# The band gap across crystals of two elements and the search for a match

Our target is a band gap of 3.800 eV, within 0.090 eV, among 9 crystals of two elements. Candidates are calculated one at a time with LDA+U in SIESTA. Structural relaxation was carried out separately, with PBEsol, ahead of these calculations. The mean atomic mass is already known for every candidate and is listed below.

```
candidate        mean atomic mass (u)
TiO2 (P3_121)                    26.6
Cu2O (Pn-3m)                     47.7
TiO2 (Pbcn)                      26.6
GeO2 (P3_221)                    34.9
SiO2 (P3_221)                    20.0
TiO2 (P2_1/c)                    26.6
TiO2 (P3_221)                    26.6
TiO2 (I4_1/amd)                  26.6
SnO2 (P3_221)                    50.2
```

Earlier work on crystals of two elements shows that their mean atomic mass and band gap mostly move in opposite directions: a higher mean atomic mass tends to mean a smaller band gap. This informs our choice. The first candidate is GeO2, with a band gap of 3.223 eV. Being below the target, this calls for a candidate with a lower mean atomic mass. TiO2 (P3_121), at 26.6 u, gives 3.812 eV. That result lies within the tolerance, which makes this crystal the one sought. The search took two runs in total.